Goal: a volume per atom of 24.164 Å³ (within 0.050 Å³) for InBi3S6 (R3m), reached by changing the pressure. Calculations were done with r2SCAN+D3(BJ) in VASP 6.6.1. The possible settings were 0, 0.5, 1 and 1.5 GPa, and runs were restricted to these.

The search began at 0 GPa. The result was 25.105 Å³.

Because pressure lowers the volume per atom and the last result was too high, the next setting followed directly: 0.5 GPa. Its run gave 24.741 Å³.

From a linear estimate through the last two runs, the target lay at about 1.29 GPa. We ran the nearest available setting, 1.5 GPa, and got 24.161 Å³.

This was close enough to 24.164 Å³, which ended the search after three runs.

The following table lists the runs in the order in which they were done.

```
pressure (GPa)  volume per atom (Å³)
0                             25.105
0.5                           24.741
1.5                           24.161
```